### Finding the biaxial strain in the (001) plane at which K2CuSb (Cmcm) reaches a target volume per atom

We sought the biaxial strain in the (001) plane at which the volume per atom of K2CuSb (Cmcm) reaches 30.7 Å³, within 0.1 Å³, using PET-OMAD-S calculations in UPET. Within this study, runs can be made at -2, -1, 0, +1 and +2 % and at no other setting.

We started at 0 %, which gives 31.3 Å³. At this stage the result was too high. It is known that stretching a crystal usually gives it more volume, so -2 % was chosen next, giving 30.7 Å³. Since this result is within the tolerance, no further runs were needed. In total, the search took two runs.